Among 10 crystals of space group P-43m, one with a density of 5.969 g/cm³ to within 0.090 g/cm³ was sought. Candidates were calculated one at a time with TM in VASP. Already available for all candidates is the mean atomic mass, as listed here.

```
candidate	mean atomic mass (u)
Mg3ZnTe4	81.09
Cu3AsSe4	72.68
Mg3HgTe4	97.99
Sn7C	105.37
Mg3CdTe4	86.97
TaCu3Se4	85.93
Cu3PSe4	67.19
Si4GeC3	27.63
Mg3CdS4	39.20
Si4Ge3C	42.78
```

Since, for crystals of space group P-43m, a higher mean atomic mass has mostly been found together with a higher density, this trend served as a guide for the choice.

1. The search opens with Cu3PSe4, whose density comes out at 5.527 g/cm³.
2. Since the value is below the target, the next choice is Cu3AsSe4, whose mean atomic mass is higher at 72.68 u. The result is 5.733 g/cm³.
3. A straight line through the last two results puts the target at a mean atomic mass of about 78.97 u. Of the remaining candidates, Mg3ZnTe4 comes nearest (81.09 u) and gives 4.235 g/cm³.
4. Against the expectation from the mean atomic mass, Mg3ZnTe4 moves the result away from the target, showing that other factors matter as well. Since the value falls short, a candidate with a higher mean atomic mass comes next. That is Sn7C (105.37 u), which gives 6.014 g/cm³.

This crystal is therefore the one sought, and the search ends here.